Among 12 films with (001) faces, the search is for a crystal with an ionisation energy of 4.9 eV, within 0.1 eV, and the candidates are taken one by one and calculated with PBE using CP2K 2026.2. Before these calculations were carried out, the crystal structures had been relaxed with a different method, PBEsol.

For each of the candidates, the band gap is known from previous calculations, as summarised in the table that follows.

```
candidate	crystal structure	film	band gap (eV)
LaScO3(001)	Pnma	5.6 Å	3.44
SiGeO4(001)	P-42_1m	5.6 Å	2.86
SnS2(001)	Fd-3m	5.2 Å	1.27
Si(001)	diamond	5.4 Å, H-capped	2.10
ScGaN2(001)	Fd-3m	10.9 Å	1.33
ZrSiO4(001)	I4_1/a	13.1 Å	4.08
ZnP2(001)	P4_32_12	18.4 Å	1.42
TaAlO4(001)	C2/m	18.5 Å	3.91
HfTiO4(001)	P-42_1m	18.5 Å	2.33
ZnWO4(001)	P2/c	9.8 Å	2.94
PdPtSe2S2(001)	P2_1/c	11.2 Å	0.25
YNbO4(001)	P2/c	7.9 Å	3.54
```

The choice of candidates is guided by earlier results for films with (001) faces, in which the ionisation energy is mostly higher where the band gap is larger.

The first candidate is YNbO4(001), and its ionisation energy is calculated to be 7.2 eV. Because the value exceeds the target, ZnP2(001) is tried next, since its band gap of 1.42 eV is smaller. It returns 4.9 eV. With this result, the crystal in question is identified as the one that was sought, after two runs in total.